This section describes a search for the pressure that brings the minimum direct gap of Cs2TiBr3Cl3 (R3m) to 1.616 eV, within a tolerance of 0.010 eV. All runs used PBEsol in the unnamed plane-wave code. Runs could be performed only at 0, 1.5, 3 and 4.5 GPa.

Starting at 0 GPa, we obtain 1.726 eV.

Because the first run was made at an extreme setting and its value came out too high, the search can move in one direction only. With 1.5 GPa, the result is 1.613 eV. This value is close enough to the target of 1.616 eV, and no further runs are needed.